**Screening crystals of space group Cm that contain sulfur for a desired formation energy**

The aim is to identify which of 12 crystals of space group Cm that contain sulfur has a formation energy of -1.06 eV/atom, to within 0.03 eV/atom. The formation energy is calculated with PBEsol in VASP, one candidate at a time. For all candidates, the mean atomic mass is known in advance and is given below.

```
candidate,mean atomic mass (u)
CdCu2SnSe3S,78.4
Lu2AlGaS5O,62.3
Na2CdSnSe3S,68.3
Pt6Te5S,153.4
Ge2Sb2Te3SeS,98.1
Mg2Zn2Te3S,74.3
Zn4TeSe2S,72.4
Sn3TeSe4S,92.4
Cd4Se3S,89.8
Cs4P2S5,68.5
Mg3Zn2Se2S3,45.8
Mg4Pb4SeS7,76.8
```

The choice of candidates draws on earlier results for crystals of space group Cm that contain sulfur, which indicate that a higher mean atomic mass mostly goes together with a higher formation energy. For Sn3TeSe4S, the first crystal considered, the formation energy comes out as -0.30 eV/atom. This value is too high, so a crystal with a lower mean atomic mass is considered next: Mg3Zn2Se2S3, whose mean atomic mass is 45.8 u. It gives -1.08 eV/atom. The result matches the target of -1.06 eV/atom within the tolerance, so this crystal is identified as the one sought.